The question here is which of 9 films with (11-20) faces that contain arsenic has an ionisation energy of 4.997 eV to within 0.030 eV. We calculate the ionisation energy candidate by candidate with PBE, using VASP. We start from the mean nearest-neighbour distance values of the candidates, which earlier calculations have already provided.

| candidate | crystal structure | film | mean nearest-neighbour distance (Å) |
|---|---|---|---|
| Ga2InSb2As(11-20) | P3m1 | 4.4 Å | 2.58 |
| AlInAsP(11-20) | P3m1 | 4.1 Å | 2.40 |
| Mg2Sn2SbAs3(11-20) | – | 9 Å, Sb at the surface | 2.62 |
| Al2Ga2SbAs3(11-20) | R3m | 10.4 Å | 2.50 |
| Al2Ga3As4P(11-20) | R3m | 4.0 Å | 2.39 |
| Al3In2SbAs4(11-20) | R3m | 6.4 Å | 2.53 |
| Mg2AsI(11-20) | R3m | 11.2 Å | 2.61 |
| Al4Sb2AsP(11-20) | R3m | 8.4 Å | 2.50 |
| Al3GaAs3P(11-20) | R3m | 4.0 Å | 2.38 |

Among films with (11-20) faces that contain arsenic, a larger mean nearest-neighbour distance has mostly gone together with a lower ionisation energy in earlier results. This trend guides which candidate we try next.

1. The search starts with Al4Sb2AsP(11-20), which gives 5.074 eV.
2. The result exceeds the target, which points to a larger mean nearest-neighbour distance. We therefore take Al3In2SbAs4(11-20) (2.53 Å) and obtain 5.101 eV.
3. The rule of thumb fails for Al3In2SbAs4(11-20), whose result moved away from the target. The mean nearest-neighbour distance is clearly not all that counts, but we keep going. To bring the result down, we pick a crystal with a larger mean nearest-neighbour distance, namely Ga2InSb2As(11-20) (2.58 Å), and obtain 4.987 eV.

That result lies within the tolerance, which makes this crystal the one sought. The search took three runs in total.